We seek the biaxial strain in the (010) plane that brings the band gap of Zn6CdO7 (Imm2) to 0.261 eV. The tolerance is 0.005 eV. Calculations use PBEsol in Quantum ESPRESSO. Calculations are available only at 0, +0.8, +1.6 and +2.4 %.

At 0 %, the result is 0.358 eV.

The search began at an end of the available settings. That result exceeds the target. The next candidate is +0.8 %, on the only side left. It yields 0.328 eV.

Drawing a straight line through the last two results points to about +2.59 %. At the nearest setting, +2.4 %, the result is 0.261 eV.

This value is close enough to 0.261 eV. The search is complete after three runs.